A series of PBE+D3(BJ) calculations with VASP was used to identify the share of Se replaced by Te at which the density of Bi2Sb2Se3S3 (R3m) comes to 6.682 g/cm³, within 0.020 g/cm³. Calculations are available only at the following settings: 0, 16.7, 50, 83.3 and 100 %.

An initial calculation at 0 % yields 6.375 g/cm³. A value below the target at the limiting setting restricted the search to the settings on the opposite side. Accordingly, 50 % was chosen for the second run, and it gave 6.508 g/cm³. The direction was correct but the step too small, and a further run at 83.3 % yields 6.627 g/cm³. From a linear estimate based on the last two runs, the target should be reached near 99 %. The run at 100 %, the nearest available setting, gives 6.694 g/cm³. The result is within the tolerance, so no further runs were required.

The following table gathers the runs described above, arranged in the order in which they were made.

| share replaced (%) | density (g/cm³) |
|---|---|
| 0 | 6.375 |
| 50 | 6.508 |
| 83.3 | 6.627 |
| 100 | 6.694 |